### Target volume per atom among crystals of space group Fd-3m

Which of 15 crystals of space group Fd-3m has a volume per atom of 29.0 Å³, within 0.8 Å³? The volume per atom is calculated with PBE in VASP, one candidate at a time.

The table below gives the known mean atomic mass of each candidate.

| candidate | mean atomic mass (u) |
|---|---|
| Be | 9 |
| BiSe4 | 105 |
| LiNd | 76 |
| LiRu | 54 |
| NiGe | 66 |
| Ca2Ag2O | 62 |
| KLi | 23 |
| Zn4O | 56 |
| BO | 13 |
| PdGe | 90 |
| Ru | 101 |
| Ga3O4 | 39 |
| Si2Ge3 | 55 |
| Au | 197 |
| PtGe | 134 |

Among crystals of space group Fd-3m, those with a higher mean atomic mass have mostly had a larger volume per atom in earlier results, and the search uses this as a guide.

The first candidate is Zn4O, with a calculated volume per atom of 14.9 Å³.

The result is too low. The next candidate, BiSe4, has a higher mean atomic mass (105 u) and gives 28.4 Å³.

This crystal therefore meets the criterion, and the search stops after two runs.